We look for the strain along [100] under uniaxial stress that brings the uniaxial stress of Rb2Sn2O5 (P4/mmm) to −1.1 GPa, within 0.2 GPa, using PBE calculations in GPAW. Each candidate setting must come from this list: -2.4, -1.2, +1.2 and +2.4 %.

At +2.4 %, the calculation returns 2.0 GPa. So far the result is too high, and physics points the way: more stretching needs more tensile stress. The search therefore tries −1.2 % and obtains −0.6 GPa.

A straight line through the last two runs reaches the target at about −1.9 %. The nearest available setting is −2.4 %, and it gives −1.1 GPa. The value falls inside the tolerance around the target, which ends the search after three runs.

Every run mentioned so far appears in the table below, listed in the order it took place.

| strain (%) | uniaxial stress (GPa) |
|---|---|
| 2.4 | 2.0 |
| −1.2 | −0.6 |
| −2.4 | −1.1 |